Y2SiGeO7 (Cm): the biaxial strain in the (010) plane that gives a band gap of 4.217 eV within 0.006 eV is sought. Each run uses LDA in GPAW 26.7.0 with local orbitals. Structures were relaxed beforehand with PBE. The available settings are -1, -0.5, 0, +0.5 and +1 %, and no others can be run.

Starting at 0 %: 4.181 eV. The value falls short of the target. A probe at +1 % returns 4.099 eV. Straight-line estimate: -0.44 %. Next run at -0.5 %, the nearest available, returns 4.201 eV. Still short of the target. Further on, at -1 %: 4.219 eV. The target is met within tolerance after four runs. No further runs. For exactly 4.217 eV, interpolation gives about -0.944 %.